## Finding the biaxial strain in the (0001) plane that gives Hf3TeSe3S2 (P3m1) a chosen mean nearest-neighbour distance

For Hf3TeSe3S2 (P3m1), we search for the biaxial strain in the (0001) plane that gives a mean nearest-neighbour distance of 2.6205 Å within 0.0010 Å. The calculations use PBE+D3(BJ) in VASP. Only the settings -1.2, 0, +1.2 and +2.4 % are open to calculation.

Our first run uses 0 % and returns 2.6295 Å.

The value so far is too high. Since stretching a crystal usually moves its atoms apart, the next run moves to −1.2 %, which gives 2.6207 Å. This lies within the tolerance of the target, so the search ends.